### Finding the biaxial strain in the (100) plane at which WMo3Se6S2 (Cm) reaches a target volume per atom

Calculations with PBE+D3(BJ) in the unnamed plane-wave code are used to determine the biaxial strain in the (100) plane at which the volume per atom of WMo3Se6S2 (Cm) equals 17.886 Å³, within a tolerance of 0.070 Å³. Each run must use one of the following settings: -4.5, -3, -1.5 and 0 %.

Starting at 0 %, the value comes out as 19.200 Å³. Because the current value is too high and stretching a crystal usually gives it more volume, the setting is moved accordingly. The run at -1.5 % gives 18.740 Å³. According to a straight line through the last two points, the target lies at roughly -4.3 %. At -4.5 %, the nearest available setting, the value is 17.843 Å³. This agrees with the target of 17.886 Å³ within the tolerance, which concludes the search after three runs.

The runs described in this section are listed below in chronological order.

| strain (%) | volume per atom (Å³) |
|---|---|
| 0 | 19.200 |
| -1.5 | 18.740 |
| -4.5 | 17.843 |